### The biaxial strain in the (0001) plane required for a given minimum direct gap of WMoTe2Se2 (P3m1)

The question considered here is at which biaxial strain in the (0001) plane the minimum direct gap of WMoTe2Se2 (P3m1) reaches 1.214 eV, to within 0.010 eV. It is answered by calculations with r2SCAN in VASP. Before these calculations, the structures were relaxed with a different method, PBE+D3(BJ). It should be understood that results can be obtained solely at 0, +0.75, +1.5 and +2.25 %.

A first calculation at 0 % yields 1.284 eV. A value that is too high at the extreme setting used first confines the search to one side. Accordingly, the next run is made at +1.5 % and gives 1.138 eV.

A linear estimate from the last two results places the target near +0.72 %. The run is therefore made at +0.75 %, the closest setting available, and yields 1.209 eV. It agrees with the target of 1.214 eV within the tolerance, which concludes the search.